Target: a formation energy of -2.2495 eV/atom within 0.0900 eV/atom, among 11 crystals that contain niobium. Each candidate is calculated in turn with MACE-MPA-0 in MACE. The mean nearest-neighbour distance of the candidates, from earlier calculations:

```
candidate   structure  mean nearest-neighbour distance (Å)
NbInO4          I-4m2                               2.0360
Nb2Pb4O9        P-3m1                               2.1535
TiNb4C2N3       P-6m2                               2.2257
TaNbN2             Pm                               2.0684
ZrHfNb2Si8       Imm2                               2.5508
NbCu             R-3m                               2.7998
ZrNbZn2          Amm2                               2.6799
NbPd3          I4/mmm                               2.7934
Ta4Nb2N3         C2/m                               2.1624
ScNbGe2O8         I-4                               1.8471
HfNbSi2          Pmmm                               2.6488
```

The search is guided by earlier results for crystals that contain niobium: where the mean nearest-neighbour distance is larger, the formation energy is mostly higher as well. Ta4Nb2N3 first. Its formation energy comes out as -0.9012 eV/atom. The value is above the target, so the next candidate has a smaller mean nearest-neighbour distance. This is ScNbGe2O8 (1.8471 Å), which gives -2.4283 eV/atom. Since the target is undershot, the next candidate is NbInO4, whose mean nearest-neighbour distance is larger at 2.0360 Å, and it returns -2.2728 eV/atom. Match found after three runs: this crystal meets -2.2495 eV/atom within tolerance.